### The lattice parameter c of TaRu (Imma) as a function of share of Ru replaced by Os, and where it hits the target

We look for the share of Ru replaced by Os that brings the lattice parameter c of TaRu (Imma) to 3.1190 Å, within 0.0010 Å, calculating each setting with PBEsol in VASP. The settings available for the runs are 0, 25, 50, 75 and 100 %, and no others.

First setting: 100 %. Result: 3.1443 Å. The value from the first run, made at the extreme setting, is too high. With only one direction left, we take 75 % next. The result is 3.1378 Å.

A linear estimate based on the last two runs gives 3 %. Next is 0 %, the closest available setting, with a result of 3.1189 Å. The value lies within the tolerance of the target, so no further runs are needed.